Question: at which pressure does the density of Ti (hcp) reach 4.863 g/cm³, within 0.030 g/cm³? We answer this with PET-MAD-S 1.6 calculations in UPET 0.3.1. Runs are only possible at 0, 3, 6, 9 and 12 GPa.

We start at 0 GPa. The result is 4.556 g/cm³.

So far the result is too low. From physics, pressure raises the density. The next setting is chosen on the side this points to. 3 GPa gives 4.699 g/cm³.

From a linear estimate, the target lies at about 6.4 GPa. We pick 6 GPa, the nearest available setting, and get 4.844 g/cm³.

This matches 4.863 g/cm³ within the tolerance. No further runs are needed.

Here is the full list of runs. The order is the order in which they were made.

```
pressure (GPa),density (g/cm³)
0,4.556
3,4.699
6,4.844
```